### Searching crystals of space group Pm for a target band gap

The aim is to find, among 13 crystals of space group Pm, one with a band gap of 0.934 eV (tolerance 0.100 eV). Each candidate is calculated in turn with r2SCAN in VASP. All crystal structures had been relaxed with PBEsol before these calculations. Each candidate with its known mean atomic mass:

| candidate | mean atomic mass (u) |
|---|---|
| Y2ScAl2In3N8 | 45.8 |
| Ta2W2Te6SeS | 133.9 |
| CoNiPt2Si4 | 77.5 |
| Al3In5Sb6AsP | 93.2 |
| Mg2ZnCdSO3 | 38.3 |
| Mg2ZnCdS4 | 44.3 |
| Mg2Cd2HgSe4S | 82.2 |
| CrMoBiSb3 | 120.4 |
| Lu3YS3O3 | 75.8 |
| Hf3Si3N8 | 52.3 |
| Al2GaN3 | 27.6 |
| Zr2SiGeO8 | 34.3 |
| MgZn7O8 | 38.1 |

Among crystals of space group Pm, a higher mean atomic mass has mostly gone with a smaller band gap in earlier results. The choice follows this. The first candidate is Hf3Si3N8, with a band gap of 2.581 eV. Since the value is too high, we pick Al3In5Sb6AsP with its higher mean atomic mass (93.2 u) and obtain 0.357 eV. A straight line through the last two results puts the target at a mean atomic mass of about 82.6 u. Closest among those left is Mg2Cd2HgSe4S (82.2 u), which gives 0.935 eV. This lies close enough to the target of 0.934 eV, which makes this crystal the answer.